# Crystals of three elements screened for density

I used PW91 in SIESTA 5.4.2 to find which of 15 crystals of three elements reaches a density of 4.115 g/cm³. The tolerance was 0.300 g/cm³, and each run covered one candidate. Each candidate's mean atomic mass is already available. I list them below.

```
candidate          mean atomic mass (u)
Ge6Se5S (C2/m)                    71.89
Sc5Sb2N7 (I-4m2)                  40.45
LuAuGe (P6_3mc)                  148.19
LiPd2Sb (Heusler)                 85.39
Cd4Se3S (R3m)                     89.83
Sr2Cd5Pd5 (P-6m2)                105.78
VAlO4 (Cmmm)                      23.65
Ti2P4S (P-6m2)                    35.96
KMgP (P4/nmm)                     31.46
MnFeRh2 (P4/mmm)                  79.15
WMoO6 (P2_1)                      46.97
Co2AuSn (P-6m2)                  108.39
Si2GeO6 (C222)                    24.98
Ir3Sn2S2 (R-3m)                  125.46
AlRu2Mo (Heusler)                 81.27
```

Among crystals of three elements, a higher mean atomic mass mostly goes with a higher density. That is what earlier results show. It guided my choice here. Ti2P4S came first. Its density is 2.705 g/cm³. Too low, so I picked WMoO6, whose mean atomic mass is higher at 46.97 u. Its result is 5.404 g/cm³. Joining the last two results with a straight line, the target falls at a mean atomic mass of about 41.71 u. Of the remaining crystals, Sc5Sb2N7 is closest, at 40.45 u. It gives 4.174 g/cm³. That matches the target of 4.115 g/cm³. The search ends with this crystal, after three runs.